### Finding the thickness of a film with (11-20) faces at which ZnS (P6_3mc) reached the band gap we wanted

The question was at which thickness of a film with (11-20) faces the band gap of ZnS (P6_3mc) would reach 2.489 eV, within 0.030 eV, and we answered it with PBE calculations in VASP 6.6.1. Only the settings 3.8, 5.8, 7.7 and 9.6 Å are admissible for the calculations.

Our first try was at 5.8 Å, which came out at 2.637 eV. The value so far was too high. One point could not tell us the direction, so a second run at 3.8 Å was needed, and it gave 3.002 eV.

That step went the wrong way, so we crossed to the other side and ran at 9.6 Å. It gave 2.483 eV. With 2.483 eV at 9.6 Å, the target was met. That took three runs in total.